To find a crystal among 14 crystals that contain antimony with a maximum zone-centre phonon frequency without LO shift of 288.51 cm⁻¹ to within 20.00 cm⁻¹, sequential MACE-MPA-0 calculations were carried out in MACE 0.3.16.

The table below gives the known mean atomic mass of each candidate.

| candidate | structure | mean atomic mass (u) |
|---|---|---|
| Ti3SbO2 | P-3m1 | 49.6 |
| Sr2NbSbO6 | Amm2 | 48.6 |
| TlSbS3 | Pnma | 84.5 |
| Al4Sb2AsP | Pm | 57.2 |
| Pt4SbAs7 | R3 | 118.9 |
| PdSb2 | Pa-3 | 116.6 |
| Al2Ga2InSb5 | R3m | 91.7 |
| HgSiSbN | P3m1 | 91.1 |
| TaSbO | P2_1/c | 106.2 |
| Sn2Sb2O7 | Fd-3m | 53.9 |
| BiSbAs2O10 | P-1 | 45.8 |
| SrCaGaSbO6 | I-4 | 41.5 |
| AlInSbN | R3m | 69.4 |
| KNi2Sb2P2 | Immm | 66.0 |

Previous results on crystals that contain antimony showed the mean atomic mass and the maximum zone-centre phonon frequency without LO shift mostly moving in opposite directions, those with a higher mean atomic mass having a lower maximum zone-centre phonon frequency without LO shift. This guided the search. For SrCaGaSbO6, calculated first, the maximum zone-centre phonon frequency without LO shift came out as 730.23 cm⁻¹. Since the value exceeded the target, the next candidate was chosen with a higher mean atomic mass. The calculation for Al2Ga2InSb5 (91.7 u) yielded 289.38 cm⁻¹. This value fell within the tolerance, so the crystal was accepted and the search was concluded.